Calculations with PBEsol in SIESTA 5.4.2 are used to find, among 10 films with (101) faces, a crystal with a surface energy of 0.958 J/m², within 0.080 J/m². The candidates are treated one at a time. For each candidate, the mean nearest-neighbour distance has been determined in previous calculations, as summarised in the table below.

```
candidate      crystal structure    film  mean nearest-neighbour distance (Å)
BaRh2As2(101)             I4/mmm  11.5 Å                                 2.59
CuO(101)                P4_2/mmc  10.3 Å                                 1.88
FeNi(101)                 P4/mmm  12.1 Å                                 2.44
PtO(101)                P4_2/mmc  10.7 Å                                 2.01
Cr2In(101)                I4/mmm   8.6 Å                                 2.37
KFe2As2(101)              I4/mmm   7.1 Å                                 2.51
TiCu(101)                 P4/nmm   8.3 Å                                 2.54
Ba2Mg(101)                I4/mcm   5.6 Å                                 3.46
PdPb2(101)                I4/mcm   6.7 Å                                 2.82
BaZn2As2(101)             I4/mmm   3.9 Å                                 2.61
```

The choice of candidates draws on earlier results for films with (101) faces, which indicate that a larger mean nearest-neighbour distance mostly goes together with a lower surface energy.

The search begins with TiCu(101), for which the calculation gives 2.708 J/m². To lower the result, a candidate with a larger mean nearest-neighbour distance is selected, namely PdPb2(101) (2.82 Å). It yields 0.765 J/m². The straight line defined by the last two results reaches the target at a mean nearest-neighbour distance of approximately 2.79 Å. The next calculation is therefore made for BaZn2As2(101), whose mean nearest-neighbour distance of 2.61 Å is closest, and gives 0.782 J/m². To raise the result, a candidate with a smaller mean nearest-neighbour distance is selected, namely BaRh2As2(101) (2.59 Å). It yields 1.022 J/m². This crystal is therefore the one that was sought, and the search ends after four runs.